Out of 15 crystals of two elements, which has an electronic permittivity of 3.30, within 0.10? I computed candidates one after another with PBEsol in Quantum ESPRESSO. Earlier calculations give the band gap of each candidate:

| candidate | structure | band gap (eV) |
|---|---|---|
| Y2O3 | R-3c | 4.4 |
| BaO2 | Cmcm | 2.5 |
| CaS | rock salt | 2.2 |
| CsBr | CsCl type | 4.4 |
| AlN | P6_3/mmc | 3.3 |
| CO2 | P6_222 | 6.2 |
| BN | zinc blende | 4.3 |
| BeF2 | rutile | 9.0 |
| GeO2 | P3_121 | 3.4 |
| GeO2 | I4_1/amd | 2.4 |
| WN2 | P6_3/mmc | 1.3 |
| SrC2 | P-1 | 1.6 |
| CaBr2 | Pnnm | 4.5 |
| CaC2 | C2/m | 2.0 |
| KBr | P6_3/mmc | 4.2 |

Earlier results for crystals of two elements show that a larger band gap mostly goes with a lower electronic permittivity, which guides the choice here. Starting with AlN: 4.70. Too high. A larger band gap should help, so BN (4.3 eV) comes next and yields 4.57. Above the target. A larger band gap is tried with CaBr2 (4.5 eV), which gives 3.33. This crystal fits, so the search stops.